# A worked example: the volume per atom of TiZn2Pd (P4/mmm) as a function of the biaxial strain in the (100) plane

In this example, the question is at which biaxial strain in the (100) plane the volume per atom of TiZn2Pd (P4/mmm) reaches 14.36 Å³, within 0.01 Å³. To answer it, we run calculations with PBEsol in VASP. For this question, the allowed settings are -0.8, 0, +0.8 and +1.6 %. A run at any other setting is not possible.

As a first run, we take 0 %. This gives 14.39 Å³.

So far the value is too high. Since stretching a crystal usually gives it more volume, the next setting should lie on the side this points to, so we try -0.8 %. It gives 14.36 Å³. Since this lies within the tolerance, no further runs are needed.